Goal: a volume per atom of 11.1 Å³, within 0.8 Å³. Candidates: 15 crystals of four elements. Method: PBE in VASP, one candidate per run.

Each candidate has a known mean atomic mass, as follows:

\begin{tabular}{lr}
\hline
candidate & mean atomic mass (u) \\
\hline
CoPdSiGe (Pmm2) & 67 \\
AuHg2PtGe2 (R-3m) & 156 \\
In3SbAsP (P3m1) & 95 \\
Ni7RhRu8As8 (Fm-3m) & 80 \\
SrCePdO4 (I4mm) & 57 \\
Ba2CaTeO6 (I4/m) & 54 \\
Lu2Fe4Si3Sn (Pma2) & 78 \\
CoPtW2P2 (Pmn2\_1) & 114 \\
SrMnZnSb2 (Pnma) & 90 \\
InBAsP (I2\_12\_12\_1) & 58 \\
Ti2ZnNiO6 (R3) & 32 \\
CsTeSeO6 (Imma) & 48 \\
Zr2Mn3Fe3N2 (P-4m2) & 54 \\
MgScTe2I (I-4m2) & 90 \\
Dy2Fe3Pd9P7 (Pm) & 79 \\
\hline
\end{tabular}

Among crystals of four elements, earlier results link mean atomic mass and volume per atom: those with a higher mean atomic mass mostly have a larger volume per atom. This helps us pick. The search begins with AuHg2PtGe2, which gives 22.3 Å³. Too high. We move to a lower mean atomic mass and pick CoPtW2P2, whose mean atomic mass is 114 u. This gives 13.5 Å³. A straight line through the last two results reaches the target at a mean atomic mass near 103 u. The closest candidate still left is In3SbAsP (95 u), which gives 30.7 Å³. For In3SbAsP, the value moved the wrong way. The mean atomic mass alone does not decide the result. We continue. Since the result is too high, we choose a crystal with a lower mean atomic mass. This is Ti2ZnNiO6, at 32 u. Its result is 10.4 Å³. This is the crystal we wanted. It took four runs.